A density of 16.57 g/cm³, within 0.30 g/cm³, is sought among 13 crystals that contain iridium, calculating the candidates one by one with PBE in VASP.

For all candidates, the mean atomic mass is known in advance:

\begin{tabular}{lrr}
\hline
candidate & structure & mean atomic mass (u) \\
\hline
Ir2B3 & C2/m & 83.37 \\
CaIrO3 & Cmcm & 56.06 \\
Mn6PtIr & P-6m2 & 89.62 \\
PdIr & P-3m1 & 149.32 \\
NiCu2Ir & Pmm2 & 94.50 \\
Cu2Ir & I4/mmm & 106.44 \\
YIr2Si2 & I4/mmm & 105.90 \\
MnIrBi2O6 & P4mm & 76.11 \\
Nb6AuIr & P-4m2 & 118.33 \\
CoIr2 & CdI2 type & 147.79 \\
CuIrMo2 & Pmm2 & 111.92 \\
Al7Ir3WMo & P312 & 87.11 \\
Sr2VIrO6 & I4/m & 51.44 \\
\hline
\end{tabular}

For crystals that contain iridium, earlier results show that a higher mean atomic mass mostly goes with a higher density, and this guides the choice.

The calculation for YIr2Si2, taken first, yields 10.58 g/cm³.

This result is too low, so a crystal with a higher mean atomic mass is taken next: PdIr, with a mean atomic mass of 149.32 u. It gives 16.62 g/cm³.

With this value inside the tolerance, the search is complete after two runs.